**Finding a target ionisation energy among films with (10-10) faces**

Using GPAW with HSE06@PBE, we calculate the ionisation energy of 12 films with (10-10) faces one at a time, until one reaches 5.6 eV within 0.2 eV. We take the crystal structures as relaxed earlier with PBEsol. The following table gives the band gap for each candidate, as obtained in earlier calculations.

```
candidate	crystal structure	film	band gap (eV)
K2GeF6(10-10)	P-3m1	14.6 Å	8.31
GaInO3(10-10)	P6_3/mmc	5.8 Å	2.87
CaLiP(10-10)	P-62m	18.0 Å	1.62
Ga3As2P(10-10)	–	10 Å, P at the surface	1.81
Ba3BrCl5(10-10)	–	14 Å, Br at the surface	5.71
BaSr2O3(10-10)	P-3m1	9.6 Å	1.81
AlN(10-10)	wurtzite	8.1 Å	3.82
ZnSe(10-10)	wurtzite	10.3 Å	2.72
CdHgS2(10-10)	P6_3mc	3.6 Å	2.16
Al6SbAs5(10-10)	P31m	6.1 Å	1.38
SiGe3(10-10)	P6_3mc	10.3 Å, H-capped	1.40
CdS(10-10)	wurtzite	14.3 Å	2.29
```

To choose among the candidates, we use a trend seen in earlier results for films with (10-10) faces: those with a larger band gap mostly show a higher ionisation energy.

For ZnSe(10-10), the first crystal we calculate, the ionisation energy is 6.3 eV. That lies above the target, so we look for a smaller band gap. The choice is Ga3As2P(10-10), whose band gap is 1.81 eV, and the result is 5.6 eV. That matches the target of 5.6 eV, so this is the crystal we wanted, and the search is complete after two runs.